## Finding the biaxial strain in the (001) plane at which K2TaBr6 (Fm-3m) reaches a target density

The aim was to find the biaxial strain in the (001) plane that brings the density of K2TaBr6 (Fm-3m) to 4.573 g/cm³, within a tolerance of 0.006 g/cm³, on the basis of PBEsol calculations carried out in SIESTA 5.4.2. Runs can be carried out only at -1.5, -0.75, 0, +0.75 and +1.5 %, with no intermediate settings.

A first calculation at +1.5 % gives a value of 4.452 g/cm³. With the current value too low, the choice of the next setting follows from the fact that stretching a crystal usually lowers its density. Accordingly, 0 % is calculated next and yields 4.506 g/cm³.

From a straight line through the last two points, the target should lie at roughly −1.86 %. The run at −1.5 %, the nearest setting available, yields 4.573 g/cm³. Since this is within the tolerance, the search is complete after three runs.

The following table gathers the complete set of runs from the preceding discussion, ordered as they were made.

| strain (%) | density (g/cm³) |
|---|---|
| 1.5 | 4.452 |
| 0 | 4.506 |
| −1.5 | 4.573 |